Picking one of the crystals of space group Cm by its band gap

Among 16 crystals of space group Cm, we looked for one with a band gap of 1.381 eV, within 0.100 eV. The band gap was calculated with LDA in CP2K 2026.2, candidate by candidate. The crystal structures had been relaxed with PBE before these calculations.

Each candidate came with a known mean atomic mass, shown below.

| candidate | mean atomic mass (u) |
|---|---|
| AlGaInN3 | 42.26 |
| VGaSb4O10 | 47.98 |
| B6PN5 | 13.82 |
| ScGa3O6 | 35.01 |
| Si7Ge3 | 41.45 |
| Zn4CdCuO6 | 44.46 |
| Ge2Sn2Te3S | 99.69 |
| AlGaInBSb4 | 88.67 |
| Al5In3N8 | 36.96 |
| Y3Sc2InN6 | 46.29 |
| AlGa2InO6 | 37.72 |
| MgZnCdO3 | 41.68 |
| YScN2 | 40.47 |
| Al2BN3 | 17.80 |
| AlGaIn3As3N2 | 69.39 |
| FeSnBi2O6 | 68.85 |

Among crystals of space group Cm, a higher mean atomic mass had mostly gone with a smaller band gap in earlier results. We used this to choose. AlGaIn3As3N2 was calculated first. The band gap was 0.000 eV. This was too low. We picked AlGaInN3, with a lower mean atomic mass of 42.26 u. The result was 1.247 eV. Fitting a straight line to the last two results gave a mean atomic mass of about 39.34 u. The next run was on YScN2, with 40.47 u. The value was 0.000 eV. The value for YScN2 went the wrong way. Mean atomic mass did not explain everything. We kept searching. To raise the result, we look for a crystal with a lower mean atomic mass. B6PN5, at 13.82 u, gives 1.336 eV. This crystal met the target of 1.381 eV. The search ended.